In this example we have 16 crystals of space group Imm2 and want to find one whose density of states near the Fermi level is 0.36 states/eV per atom, within 0.01 states/eV per atom. The density of states near the Fermi level is calculated for one candidate at a time, using PBEsol in the unnamed plane-wave code.

The volume per atom of each candidate is already known from earlier calculations, and the table below lists it.

```
candidate,volume per atom (Å³)
NbMoN2,10.3
Cu2GeSe3,21.2
Cu2GeS3,18.0
ZrHfTiN3,10.9
Cu2GeTe3,26.2
Cu2GeO3,11.7
Ti2VMoN2,11.7
Cu2SiTe3,25.4
Ge5C,18.6
Cu2SnO3,12.8
AlInSbAs3,28.0
ZrHf2CN2,11.8
TaMoN2,10.3
AlB2PN2,13.1
CuSiO3,8.6
ZrMo2CN2,10.8
```

To choose among the candidates, we rely on earlier results for crystals of space group Imm2. In those, a larger volume per atom has mostly been accompanied by a lower density of states near the Fermi level.

1. The first candidate is Cu2GeS3, and the calculation gives a density of states near the Fermi level of 0.10 states/eV per atom.
2. That falls short of the target, so we move to a smaller volume per atom and calculate NbMoN2 (10.3 Å³). The result is 0.36 states/eV per atom.

Since this result falls within the tolerance, we have found the crystal that matches 0.36 states/eV per atom, after two runs.